Screening crystals of space group I4mm that contain nitrogen for a set value of elastic constant C13

Goal: find which of 8 crystals of space group I4mm that contain nitrogen has an elastic constant C13 of 129 GPa, within 1 GPa. Candidates are calculated one at a time with PBEsol in the unnamed plane-wave code. The formation energy of each candidate is known from earlier calculations:

| candidate | formation energy (eV/atom) |
|---|---|
| ZrHfTiN3 | -1.88 |
| ZrTiVN3 | -1.59 |
| HfNbVN3 | -1.37 |
| Ti2MoCN2 | -1.12 |
| ZrTi2N2O | -2.07 |
| HfTiNbN3 | -1.65 |
| YScInN3 | -1.19 |
| ZrHfAlN3 | -1.56 |

For crystals of space group I4mm that contain nitrogen, earlier results link a higher formation energy mostly to a higher elastic constant C13. The next candidate is chosen accordingly. We start with Ti2MoCN2. Its elastic constant C13 comes out as 135 GPa. Above target. The next candidate, HfNbVN3, has a lower formation energy of -1.37 eV/atom and gives 135 GPa. Too high. We move to a lower formation energy and take ZrHfAlN3 (-1.56 eV/atom), which gives 129 GPa. That matches the target of 129 GPa, so this crystal is the one sought. The search ends after three runs.